# Which of the crystals of space group Fm-3m has the wanted maximum zone-centre phonon frequency without LO shift

Task: among 10 crystals of space group Fm-3m, identify one whose maximum zone-centre phonon frequency without LO shift is 914 cm⁻¹ to within 20 cm⁻¹. The maximum zone-centre phonon frequency without LO shift is obtained with PBEsol calculations in VASP, one crystal at a time. For reference, earlier calculations provide the mean nearest-neighbour distance of every candidate:

<table>
<tr><th>candidate</th><th>mean nearest-neighbour distance (Å)</th></tr>
<tr><td>Na2NbVO6</td><td>2.041</td></tr>
<tr><td>CsLiTa2O6</td><td>2.178</td></tr>
<tr><td>Ba2HfPbO6</td><td>2.247</td></tr>
<tr><td>Cs2AgPCl6</td><td>2.675</td></tr>
<tr><td>AlMo3</td><td>2.696</td></tr>
<tr><td>Sr6BiAsN2</td><td>2.771</td></tr>
<tr><td>Mg2RuH6</td><td>1.819</td></tr>
<tr><td>SrTi2PbO6</td><td>2.117</td></tr>
<tr><td>BaNb2PbO6</td><td>2.195</td></tr>
<tr><td>Cs2NaScCl6</td><td>2.741</td></tr>
</table>

We are guided by earlier results for crystals of space group Fm-3m: where the mean nearest-neighbour distance is larger, the maximum zone-centre phonon frequency without LO shift is mostly lower. We begin with Cs2AgPCl6, which gives 259 cm⁻¹. Since the value falls short of the target, we choose a smaller mean nearest-neighbour distance: Ba2HfPbO6 (2.247 Å), which gives 761 cm⁻¹. The linear estimate for the mean nearest-neighbour distance is about 2.117 Å. The nearest candidate left is SrTi2PbO6 (2.117 Å), giving 813 cm⁻¹. Linearly, the target corresponds to a mean nearest-neighbour distance of about 1.865 Å. Among the remaining crystals, Mg2RuH6, with 1.819 Å, is nearest. It gives 1993 cm⁻¹. From the last two results, a straight line places the target at about 2.091 Å in mean nearest-neighbour distance. We take Na2NbVO6 (2.041 Å) and obtain 917 cm⁻¹. We have found the crystal matching 914 cm⁻¹, after five runs.